### Searching among crystals of space group P2 for a given lattice parameter c

Which of 10 crystals of space group P2 has a lattice parameter c of 7.1585 Å, within 0.0300 Å? To find out, the lattice parameter c is calculated with PBE+D3(BJ) in the unnamed code for one candidate at a time. As a guide, the known mean atomic mass of each candidate is collected in the table that follows.

| candidate | mean atomic mass (u) |
|---|---|
| ScVCl8 | 37.95 |
| ZrHfBr8 | 90.89 |
| HfTiCl8 | 51.00 |
| ZrHfI8 | 128.49 |
| ScNbCl8 | 42.15 |
| ZrHfCl8 | 55.33 |
| PdPtTe2Se2 | 119.11 |
| Zr2HfTaS8 | 66.53 |
| ZrHfF8 | 42.17 |
| ScTaCl8 | 50.95 |

For crystals of space group P2, earlier results link a higher mean atomic mass to a larger lattice parameter c in most cases. The choice of the next candidate follows this rule.

Calculated first, ZrHfF8 has a lattice parameter c of 5.6298 Å. Since the value falls short of the target, the search moves to ZrHfI8, whose mean atomic mass of 128.49 u is higher. Its result is 7.1637 Å. Since this falls within the tolerance, the search is complete and this crystal is the answer.